Among 11 crystals that contain silicon, we want one with a density of states near the Fermi level of 0.421 states/eV per atom, accepting a deviation of up to 0.010 states/eV per atom. The candidates are run one by one with revPBE in ABINIT 10.8.3. Before these calculations, the structures had already been relaxed with PBEsol.

The following table lists the mean atomic mass of each candidate, known before the search.

```
candidate        mean atomic mass (u)
SiC (rock salt)                 20.05
NbSiC2 (P6_3mc)                 36.25
SiGe (I-4m2)                    50.36
SiSn (I-4m2)                    73.40
SiC (NiAs type)                 20.05
PdSi (I-4m2)                    67.25
PdSi (Pnma)                     67.25
TaSiC2 (P6_3mc)                 58.26
Si2C (P3m1)                     22.73
TiTaSi2 (P-6m2)                 71.25
PtSi (I-4m2)                   111.58
```

Within crystals that contain silicon, earlier results link a higher mean atomic mass to a higher density of states near the Fermi level in most cases. This relation shapes the choice of candidates.

A first run for PdSi (I-4m2) yields 0.538 states/eV per atom. The result is above the target, which points to a crystal with a lower mean atomic mass. Next is NbSiC2 (36.25 u), giving 0.419 states/eV per atom. This crystal meets the target within the tolerance, so no further candidates were needed after two runs.